## Setting the shortest interatomic distance of LiCoO2 (P6_3mc) by adjusting the pressure

Which pressure brings the shortest interatomic distance of LiCoO2 (P6_3mc) to 1.908 Å, within 0.001 Å? PBEsol calculations in the unnamed plane-wave code give the answer. We can run at -2, -1, 0, 0.3, 0.7, 1.5, 3, 5 and 10 GPa only.

The search starts at 10 GPa, which gives 1.888 Å. The current result is too low. This points to 3 GPa, because pressure usually brings the atoms closer together, and the run at 3 GPa gives 1.900 Å. A straight line through the two latest runs hits the target at about -1.67 GPa. At -2 GPa, the nearest available setting, the result is 1.910 Å. From the last two runs, a straight line points to about -1.00 GPa. Running at the nearest setting, -1 GPa, gives 1.908 Å. That is close enough to the target of 1.908 Å, and the search stops after four runs.